**Density of MgGeP2 (I-42d) as a function of biaxial strain in the (100) plane**

At what biaxial strain in the (100) plane does the density of MgGeP2 (I-42d) reach 2.87 g/cm³, within 0.01 g/cm³? Calculations with SevenNet-0 in SevenNet 0.13.0 are used to answer this. The available settings are limited to -2, -1, 0, +1 and +2 %.

A first calculation at 0 % gives 2.92 g/cm³.

The value so far is too high. Since stretching a crystal usually lowers its density, the next setting is +1 %, which gives 2.89 g/cm³.

The last two runs, joined by a straight line, point to about +1.7 %. At +2 %, the nearest available setting, the result is 2.87 g/cm³.

The target value 2.87 g/cm³ is reached within the tolerance, which ends the search.